# Picking one of the crystals of space group R3m that contain sulfur by its Debye temperature

The question here is which of 13 crystals of space group R3m that contain sulfur has a Debye temperature of 367.37 K, within 8.00 K, where the Debye temperature is calculated with PET-OMAD-S in UPET 0.3.1 one candidate at a time. Below, each candidate is shown with its mean atomic mass, known beforehand.

| candidate | mean atomic mass (u) |
|---|---|
| ZnGa4As4S | 67.6 |
| NaScTeS | 56.9 |
| Cd2Hg3Se2S3 | 108.1 |
| MgAl3InCdS8 | 42.1 |
| Be3CdSe3S | 51.1 |
| Mg3Cd2Se2S3 | 55.2 |
| Cd2Pb3Te2S3 | 119.8 |
| ZnIn4As4S | 85.6 |
| Ga2CS | 45.9 |
| Mg2TeS | 52.1 |
| ZnAl4As4S | 50.5 |
| Zn3Cd2SeS4 | 62.8 |
| Hg4Te2SeS | 146.1 |

For crystals of space group R3m that contain sulfur, earlier results suggest that the mean atomic mass and the Debye temperature mostly move in opposite directions, so those with a higher mean atomic mass tend to have a lower Debye temperature. This guides the choice.

The first candidate is ZnIn4As4S, and its Debye temperature comes out as 236.74 K.

Below target. The next choice is MgAl3InCdS8, with a lower mean atomic mass of 42.1 u. Its result is 365.09 K.

This crystal therefore fulfils the search, which ends after two runs.